Which of 8 films with (0001) faces that contain oxygen has an electron affinity of 3.80 eV, within 0.07 eV? The electron affinity is calculated for one candidate at a time, with PBE in SIESTA 5.4.2. Before these calculations, the crystal structures had been relaxed with another method, PBEsol.

Below is the band gap of each candidate, taken from earlier calculations.

| candidate | crystal structure | film | band gap (eV) |
|---|---|---|---|
| GaInO3(0001) | R-3 | 4.7 Å | 1.4 |
| Al8In2O15(0001) | – | 11 Å, In at the surface | 2.2 |
| Ga2O3(0001) | R-3c | 6.7 Å | 3.2 |
| Sc2O3(0001) | R-3c | 7.1 Å | 4.8 |
| CdSnO3(0001) | R-3 | 20.0 Å | 1.3 |
| Al2O3(0001) | R-3c | 13.0 Å | 5.1 |
| InCu3O2(0001) | R-3m | 6.5 Å | 0.9 |
| AlGaO3(0001) | R-3 | 17.7 Å | 3.9 |

For films with (0001) faces that contain oxygen, earlier results help. When the band gap is larger, the electron affinity is mostly smaller. The choice follows this trend. We start with AlGaO3(0001). The result is 2.77 eV. This falls short. A smaller band gap should help, so Al8In2O15(0001) is tried. Its band gap is 2.2 eV, its result 2.24 eV. The result for Al8In2O15(0001) moved away from the target. The rule of thumb failed here. Band gap is not all that counts. The search goes on. Since the value is too low, a crystal with a smaller band gap is chosen next. This is InCu3O2(0001), with 0.9 eV, and it gives 3.77 eV. It meets the tolerance. This crystal is the answer, found after three runs.